# Searching among films with (110) faces that contain nitrogen for a given density of states near the Fermi level

Which of 11 films with (110) faces that contain nitrogen has a density of states near the Fermi level of 0.293 states/eV per atom, within 0.009 states/eV per atom? The density of states near the Fermi level is calculated with PBE in Quantum ESPRESSO 7.5, one candidate at a time.

The mean nearest-neighbour distance of each candidate is known from earlier calculations:

```
candidate         crystal structure                    film  mean nearest-neighbour distance (Å)
Ti4CN3(110)                  P4/mmm                   8.5 Å                                2.049
ZrTiN2(110)                  P4/mmm                   6.7 Å                                2.152
TiNbCN(110)                  P4/mmm                   8.8 Å                                2.091
HfTi2N3(110)                 I4/mmm                   8.7 Å                                2.079
Zr2GaInC2N2(110)                  –  9 Å, Ga at the surface                                2.164
ScN(110)                  rock salt                   8.0 Å                                2.161
HfNbCN(110)                  P4/mmm                  11.2 Å                                2.194
NbMnN(110)                   I4_1md                   4.5 Å                                1.890
Zr2CN(110)                   P4/mmm                   7.0 Å                                2.269
Hf5CN4(110)                    I4/m                  20.4 Å                                2.220
HfTi2CN2(110)                I4/mmm                   8.9 Å                                2.088
```

Guide for the choice: in earlier results for films with (110) faces that contain nitrogen, the density of states near the Fermi level was mostly lower where the mean nearest-neighbour distance was larger. The calculation for HfNbCN(110), the first candidate, yields 0.418 states/eV per atom. The result is above the target. We move to a larger mean nearest-neighbour distance and take Zr2CN(110) (2.269 Å), which gives 0.289 states/eV per atom. That is the crystal sought. Search complete after two runs.